## Finding the biaxial strain in the (100) plane at which CuW (P4/nmm) reaches a target strain normal to the plane

The strain normal to the plane of CuW (P4/nmm) should come to −0.85 %, within 0.20 %. Calculations in UPET 0.3.1 with PET-MAD-S 1.6 show at which biaxial strain in the (100) plane this happens. Runs are possible only at -1.6, -0.8, +0.8 and +1.6 %.

At −0.8 %, the first result is 0.86 %. Because a crystal that is stretched in a plane usually gets thinner across it, a value that is too high calls for a step toward +1.6 %. That run yields −1.76 %.

The linear estimate from the last two runs is about +0.77 %. We run at +0.8 %, the closest available setting, and get −0.89 %. The value falls within the tolerance. No further run is needed.